The search covers 15 crystals that contain hafnium, with the aim of finding an effective electron mass of 1.19 mₑ (tolerance 0.04 mₑ). Candidates were calculated one after another with PBEsol in CP2K. The calculations used crystal structures that had been relaxed with PBE.

The band gap of each candidate, taken from earlier calculations, is listed below.

```
candidate               band gap (eV)
Mg2HfSiO6 (R3)                  4.746
BaSrHf2O6 (Pmm2)                3.519
ZrHfSn2Pb4O12 (Amm2)            1.882
Hf2SiGeO8 (I-4)                 4.309
HfTiS4 (Pc)                     0.307
Ba4ZrHfSn2O12 (I4/mmm)          1.868
Sr2HfTiO6 (P4/mcc)              2.531
Hf2Sn3O10 (Cmmm)                1.988
ZrHfTiGeO8 (I-4)                3.166
HfGeO4 (I4_1md)                 1.696
ZrHfSiGeO8 (Pm)                 3.677
Li8HfO6 (R-3)                   5.442
HfSi2GeO8 (Pm)                  1.884
HfCd4SnO8 (P2/m)                0.719
HfPbO3 (I4/m)                   2.305
```

The choice of candidates relied on earlier results for crystals that contain hafnium, in which the effective electron mass is mostly larger where the band gap is larger. Starting with HfGeO4, the effective electron mass comes out as 0.32 mₑ. To raise the result, a candidate with a larger band gap was selected: Hf2SiGeO8, with 4.309 eV. It gives 1.19 mₑ. This crystal is the one sought, and the search ends after two runs.